We search 12 crystals that contain mercury for a minimum direct gap of 0.66 eV, within 0.06 eV. Each candidate is calculated in turn with HSE06 in VASP 6.6.1. Structures were taken from an earlier relaxation with r2SCAN. For each candidate, the mean atomic mass is known in advance. The values are:

```
candidate            mean atomic mass (u)
La2NiHgO6 (R-3)                      63.3
ZnHg3S4 (P-43m)                      99.4
Zn3HgSeS3 (P3m1)                     71.5
Cu2HgSiTe4 (Pmn2_1)                 108.3
ZnCd2Hg3Te6 (P3m1)                  138.1
HgCdTe2 (Pmc2_1)                    142.1
HgSe (P3_221)                       139.8
Zn3HgTe2Se2 (Pm)                    101.2
Sc2Hg3Sb4 (P-43m)                   131.0
CdHgO2 (R-3m)                        86.2
Hg3SeS2 (Imm2)                      124.1
MgCdHgSe3 (P3m1)                     95.7
```

Among crystals that contain mercury, earlier results link a higher mean atomic mass to a smaller minimum direct gap in most cases. We use this to choose.

First candidate: ZnHg3S4. Result: 1.03 eV. Too high. Next is Cu2HgSiTe4, whose mean atomic mass is higher at 108.3 u. The result is 0.95 eV. A linear estimate from the last two results gives a mean atomic mass of about 140.6 u. The closest remaining candidate is HgSe (139.8 u), which gives 1.76 eV. This goes against the rule of thumb: HgSe moved the value away from the target. So the mean atomic mass alone does not decide it. We continue. To bring the value down, a crystal with a higher mean atomic mass is chosen. This is HgCdTe2 (142.1 u), which gives 0.65 eV. With 0.65 eV, HgCdTe2 meets the target of 0.66 eV. This took four runs.